## Biaxial strain in its plane required for a target maximum zone-centre phonon frequency without LO shift of WTeSe (single layer)

At which biaxial strain in its plane does the maximum zone-centre phonon frequency without LO shift of WTeSe (single layer) reach 267 cm⁻¹, within 1 cm⁻¹? Calculations with r2SCAN in the unnamed plane-wave code answer this. Settings other than 0, +1.5, +3 and +4.5 % are not available.

A first run at +1.5 % yields 277 cm⁻¹.

The result exceeds the target, and one run cannot show the way, so a run at +4.5 % follows. It yields 267 cm⁻¹.

The result is within the tolerance, so the search stops here, after two runs.